The task is to find the biaxial strain in the (0001) plane at which Ti3WC4 (R-3m) has a volume per atom of 10.266 Å³. A deviation of 0.030 Å³ is allowed. Each run is a calculation with PBEsol, done in VASP 6.6.1. A calculation is possible at -2, -1, 0, +1 and +2 %, but at no other setting.

The first run is at 0 %. It gives 9.977 Å³.

We have a value that is too low. It is known that stretching a crystal usually gives it more volume. This points to +2 % as the next setting. That run gives 10.249 Å³. The result lies within the tolerance. We are done after two runs.